**Share of Te replaced by Se needed for a target formation energy of GaGe2SbTe5 (P3m1)**

For GaGe2SbTe5 (P3m1), the formation energy depends on the share of Te replaced by Se. Runs with rVV10 in the unnamed code find the share of Te replaced by Se that gives -0.109 eV/atom, within 0.009 eV/atom. Only the settings 0, 20, 60, 80 and 100 % can be computed.

The first run, at 20 %, gives -0.141 eV/atom. The result lies below the target. A second run at 80 % is needed to find the direction. It gives -0.243 eV/atom. A linear estimate from the last two runs gives about 1 %. The run is made at 0 %, the nearest setting. Result: -0.114 eV/atom. The result is close enough to the target. No further run is needed.